The goal here is to find the biaxial strain in the (0001) plane at which La3AgGeS7 (P6_3) has a mean nearest-neighbour distance of 2.488 Å, within 0.001 Å. We answer this with PBE, using VASP. You may choose only among -2, -1, 0, +1 and +2 %, since no other settings can be run.

As a starting point, we take -1 %. The result is 2.478 Å. We know that stretching a crystal usually moves its atoms apart. With the current value too low, this points to +1 % as the next setting, which gives 2.488 Å. This meets the tolerance, and the search finishes.